Which of these 8 crystals of 5 elements reaches a band gap of 4.959 eV, within 0.100 eV? We find out by running EV93 in VASP on one candidate after another. The geometries come from an earlier relaxation with PBEsol.

The table below gives the mean atomic mass of each candidate, which is known beforehand.

```
candidate             mean atomic mass (u)
Na2BH4ClO4 (P4/nmm)                     13
Na2ScH4ClO4 (P4/nmm)                    16
Na2GaH4ClO4 (P4/nmm)                    18
NaAl2Ag3B2S8 (C2)                       42
Na3Al2AgB2S8 (C2)                       32
Na2AlH4ClO4 (P4/nmm)                    15
Na2InH4ClO4 (P4/nmm)                    22
NaAlAgBS4 (I-4)                         37
```

Earlier results for crystals of 5 elements show that those with a higher mean atomic mass mostly have a smaller band gap. We use this to guide the choice.

Our first calculation, for Na2InH4ClO4, gives 4.022 eV. That is too low, so next we take a crystal with a lower mean atomic mass: Na2BH4ClO4, whose mean atomic mass is 13 u. It gives 5.608 eV. That is too high, so next we take a crystal with a higher mean atomic mass: Na2GaH4ClO4, whose mean atomic mass is 18 u. It gives 4.925 eV. That is within the tolerance, so the search is over.